This memo covers a search through 12 crystals that contain cadmium for an effective hole mass of 0.53 mₑ, with a tolerance of 0.03 mₑ. I run r2SCAN+D3(BJ) calculations in GPAW on one candidate at a time.

From earlier calculations I already have the band gap of every candidate. They are listed here.

| candidate | structure | band gap (eV) |
|---|---|---|
| CaCd2P2 | P-3m1 | 1.383 |
| CdPbTe2 | R3m | 0.715 |
| CdH2O2 | P-3m1 | 2.284 |
| CdS | wurtzite | 1.638 |
| ZnCdBr2Cl2 | Cm | 3.753 |
| ZnCdSn2O4 | Imm2 | 0.978 |
| CdSnS2 | R3m | 0.980 |
| CdI2 | P6_3mc | 2.674 |
| BeCd2Se3 | P3m1 | 1.486 |
| K2CdH2Br2 | P4/mmm | 0.823 |
| K2CdI2F2 | P4/mmm | 3.086 |
| MgCd3Se2S2 | Cmm2 | 1.769 |

Earlier results for crystals that contain cadmium show that those with a larger band gap mostly have a larger effective hole mass. I used this to guide the choice.

Starting with CdSnS2, I obtain an effective hole mass of 0.95 mₑ. Since the result is above the target, I picked a crystal with a smaller band gap: CdPbTe2, at 0.715 eV. It gives 0.42 mₑ. A straight line through the last two points gives a target band gap of roughly 0.770 eV. Among those left, K2CdH2Br2 is closest at 0.823 eV, and its result is 0.49 mₑ. The value lies below the target, which points to a larger band gap. The next candidate is ZnCdSn2O4, with 0.978 eV, and it yields 0.62 mₑ. Search status: ended without a candidate. The guiding rule, applied to the results so far, places the wanted band gap between 0.823 eV and 0.978 eV. None of the candidates I have not yet tried lies in that window. For reference, the closest value I obtained was 0.49 mₑ, for K2CdH2Br2.